# Finding the thickness of a film with (11-20) faces that gives ZnSiN2 (P3m1) a chosen ionisation energy

The task is to find the thickness of a film with (11-20) faces at which the ionisation energy of ZnSiN2 (P3m1) reaches 6.554 eV, within 0.020 eV. We answer this with HSE06@PBE calculations in GPAW 26.7.0. The relaxation of the structures was carried out with PBEsol, before the calculations reported here. The workflow can run calculations only at 4.6, 6.1, 7.6 and 9.1 Å.

A first run at 9.1 Å yields 6.138 eV.
Since the first run already sat at one end of the range and fell short, the search can only continue in one direction. The next run uses 6.1 Å and returns 6.384 eV.
The result moved toward the target without reaching it, so the next run goes further, to 4.6 Å, and gives 6.561 eV.
Since this is close enough to 6.554 eV, within the tolerance, no further runs are needed. The search took three runs in total.